A search was made for the biaxial strain in the (0001) plane that brought the density of GaInSbAs (R3m) to 5.643 g/cm³, within 0.020 g/cm³, using calculations with LDA in VASP 6.6.1. Only the settings -2, -1, 0, +1 and +2 % were accessible to the calculations.

The initial setting was 0 %, for which 5.688 g/cm³ was obtained.

The current value was too high, and because stretching a crystal usually lowers its density, the search turned to the side this implied. At +2 % the result was 5.534 g/cm³.

From a linear estimate based on the last two runs, the target was expected at about +0.6 %. The next run, at +1 %, gave 5.610 g/cm³.

The target of 5.643 g/cm³ lay between the results for the neighbouring settings 0 % and +1 %, but neither came within the tolerance. The closer of the two was +1 %, with 5.610 g/cm³. A straight-line interpolation between the two results placed the target at about +0.6 %.